Among 11 single layers, a crystal with an in-plane Young's modulus within 4.0 N/m of 30.5 N/m is sought. Each candidate is calculated in turn with PBE, using CP2K.

The following table gives each candidate with its mean nearest-neighbour distance, taken from earlier calculations.

```
candidate	mean nearest-neighbour distance (Å)
SnC	2.08
WMoTe3S	2.58
Cd2SeS	2.71
TiCl2	2.48
Ta2SiTe2	2.66
PbIBr	3.15
InSbSe3	2.80
Ta2SiS2	2.51
CrS2	2.36
InSbS3	2.67
Ta2SiSe2	2.57
```

Among single layers, a larger mean nearest-neighbour distance has mostly gone with a lower in-plane Young's modulus in earlier results, and the search uses this as a guide.

Starting with Ta2SiTe2, the result is 121.1 N/m. Being above the target, this calls for a larger mean nearest-neighbour distance. PbIBr, at 3.15 Å, gives 14.1 N/m. Below the target, the search moves to a smaller mean nearest-neighbour distance and takes InSbSe3 (2.80 Å). This gives 31.4 N/m. This crystal satisfies the tolerance and is the one looked for, and the search concludes after three runs.